Among 13 films that contain lithium, which reaches a work function of 3.804 eV to within 0.060 eV? Calculations with VASP at the PBE level, one crystal at a time, decide it.

The table lists the mean nearest-neighbour distance of each candidate, taken from earlier calculations.

| candidate | crystal structure | film | mean nearest-neighbour distance (Å) |
|---|---|---|---|
| LiHg3(0001) | P6_3/mmc | 7.2 Å | 3.12 |
| Ca2LiMg(110) | Heusler | 5.6 Å | 3.26 |
| LiAg(110) | – | 11 Å, Li at the surface | 2.71 |
| LiZn(111) | Fd-3m | 10.7 Å | 2.62 |
| LiNiP(100) | P4/nmm | 3.7 Å | 2.25 |
| LiCoO2(11-20) | R-3m | 7.1 Å | 1.92 |
| LiMg2(10-10) | R32 | 7.9 Å | 3.05 |
| LiFeO2(001) | I4_1/amd | 4.2 Å | 2.02 |
| Li3Zn2Be5As5(100) | – | 9 Å, Zn at the surface | 2.41 |
| LiFeAs(100) | P4/nmm | 7.6 Å | 2.41 |
| Li2Au3Sn(010) | C2/m | 4.2 Å | 2.65 |
| Li5Ga6Ru5Si4(110) | – | 11 Å, Si at the surface | 2.53 |
| Li5Mg6Al9(100) | – | 10 Å, Mg at the surface | 2.80 |

Earlier results show that, for films that contain lithium, the work function is mostly smaller when the mean nearest-neighbour distance is larger. This guides which candidate comes next. First up is Li3Zn2Be5As5(100): 4.319 eV. Too high. Next is Li5Mg6Al9(100), with the larger mean nearest-neighbour distance of 2.80 Å, giving 3.824 eV. That matches 3.804 eV within tolerance, and this crystal is the one looked for, found after two runs.